Among 11 crystals of space group Pmm2, I searched for the one whose density is 5.419 g/cm³, with a tolerance of 0.200 g/cm³. I calculated the density for each candidate in turn using PBEsol in SIESTA. I started from the known mean atomic mass of the candidates, listed below.

| candidate | mean atomic mass (u) |
|---|---|
| In3SbP2 | 88.03 |
| YScAl2N4 | 30.48 |
| Ag3Au3Bi2 | 166.56 |
| Al3InAs3P | 56.44 |
| Sr2Mn2SiGe | 64.31 |
| TiTaSiGe | 82.38 |
| ZnSnAsP | 72.50 |
| Si2GeC | 35.20 |
| GeSn2C | 80.52 |
| In3Cu3Sn2 | 96.56 |
| HfTa2NbSi4 | 93.20 |

Earlier results for crystals of space group Pmm2 show that those with a higher mean atomic mass mostly have a higher density. I used this to guide my choice.

I began the search with In3Cu3Sn2 and obtained 7.788 g/cm³. The value was too high. I therefore picked Sr2Mn2SiGe, with a lower mean atomic mass of 64.31 u, and got 4.472 g/cm³. I drew a straight line through my last two results, which reaches the target at a mean atomic mass of roughly 73.52 u. I therefore chose ZnSnAsP, whose mean atomic mass is 72.50 u, and got 4.987 g/cm³. Using the last two results for a linear estimate, I expected the target at a mean atomic mass of about 79.37 u. Among the remaining crystals, GeSn2C with 80.52 u was the nearest, and its result was 6.199 g/cm³. In the end, the search gave no crystal in the range I needed. My results and the search rule placed the wanted mean atomic mass between 72.50 u and 80.52 u, and none of the candidates still open to me has a value there. The nearest result I obtained belongs to ZnSnAsP, with 4.987 g/cm³.